We want the lattice parameter b of Ga2InN3 (Cmc2_1) to be 18.79 Å, give or take 0.30 Å. The setting we change is the share of N replaced by As. Each run is a PET-OMat-S calculation in UPET 0.3.1. Pick from 0, 16.7, 50, 83.3 and 100 %. Those are the only settings we can run.

First run: at 16.7 %, we get 18.24 Å.

The result is too low. To see which way to go, we need a second run. At 0 % we get 17.53 Å.

We moved away from the target, so we go the other way. At 83.3 % we get 21.19 Å.

Between 16.7 % and 83.3 % the value crosses the target. We run at 50 % in that range and get 19.69 Å.

So no setting hits the target. The target, 18.79 Å, falls between the results for 16.7 % and 50 %, two neighbouring settings, but both miss by more than the tolerance. The best we have is 16.7 %, which gives 18.24 Å. A straight line between the two results would reach the target near 29 %.